### Matching a chosen transverse speed of sound within crystals of space group P4mm that contain rhodium

One at a time, 9 crystals of space group P4mm that contain rhodium are calculated with MACE-MPA-0 in MACE 0.3.16 until one has a transverse speed of sound of 2.780 km/s, within 0.040 km/s.

The table lists the mean nearest-neighbour distance for each candidate, taken from earlier calculations.

| candidate | mean nearest-neighbour distance (Å) |
|---|---|
| TiAlNiRh | 2.581 |
| TaAlCoRh | 2.554 |
| Ti3Ta2CuRh4 | 2.709 |
| HfAlCoRh | 2.618 |
| Al3NiRhRu | 2.549 |
| TaAl3Rh2 | 2.585 |
| TiAlCuRh | 2.591 |
| TiAlCoRh | 2.559 |
| NbAlCoRh | 2.562 |

For crystals of space group P4mm that contain rhodium, earlier results link a larger mean nearest-neighbour distance with a lower transverse speed of sound in most cases. That trend steers the choice of candidate.

Starting with HfAlCoRh, the result is 2.267 km/s. That is too low, so next comes a crystal with a smaller mean nearest-neighbour distance: NbAlCoRh, at 2.562 Å. It gives 3.212 km/s. That is too high, so next comes a crystal with a larger mean nearest-neighbour distance: TiAlCuRh, at 2.591 Å. It gives 2.513 km/s. On a linear estimate the target needs a mean nearest-neighbour distance of about 2.580 Å. Among the remaining candidates, TiAlNiRh is closest at 2.581 Å. Its result is 2.754 km/s. That result meets the target of 2.780 km/s, and the search stops after four runs.